At which pressure does the mean nearest-neighbour distance of TaPb2BiO6 (Pmm2) reach 2.0908 Å, within 0.0009 Å? I answer this question with rev-vdW-DF2 calculations in VASP. For this question, I am limited to 0, 1.5, 3 and 6 GPa.

A run at 0 GPa comes first, and it yields 2.0954 Å. My result is too high at this point. Since pressure usually brings the atoms closer together, the next setting should be 3 GPa. It gives 2.0859 Å. If I draw a straight line through the last two results, it meets the target near 1.5 GPa. I run the closest available setting, 1.5 GPa, and obtain 2.0904 Å. The result is close enough to the target, so I end the search after three runs.